What biaxial strain in the (0001) plane gives Si (R-3) the wanted volume per atom

I want the biaxial strain in the (0001) plane at which Si (R-3) has a volume per atom of 17.939 Å³, to within 0.020 Å³. The runs are SCC-DFTB calculations in DFTB+. Runs are possible at -1, -0.5, 0, +0.5 and +1 % only, so I have to work with those points.

The first setting I try is 0 %. Result: 18.162 Å³.

The value so far is too high. Since stretching a crystal usually gives it more volume, I moved to −1 %, which gives 17.947 Å³.

This is close enough to 17.939 Å³, and the search ends.